Finding the biaxial strain in its plane that gives NbSe2 (single layer) a chosen maximum zone-centre phonon frequency without LO shift

At which biaxial strain in its plane does the maximum zone-centre phonon frequency without LO shift of NbSe2 (single layer) reach 281.47 cm⁻¹, within 0.70 cm⁻¹? Calculations with PBE in CP2K answer the question. Calculations are available only at 0, +0.5, +1 and +2 %.

A first run at 0 % yields 284.88 cm⁻¹. The search began at the end of the range of settings, where the result came out too high. This leaves settings on one side only. With +1 % the calculation gives 277.78 cm⁻¹.

The last two runs, joined by a straight line, point to about +0.48 %. The nearest setting on offer is +0.5 %. It gives 281.35 cm⁻¹. The target is reached within the tolerance, and the search finishes here.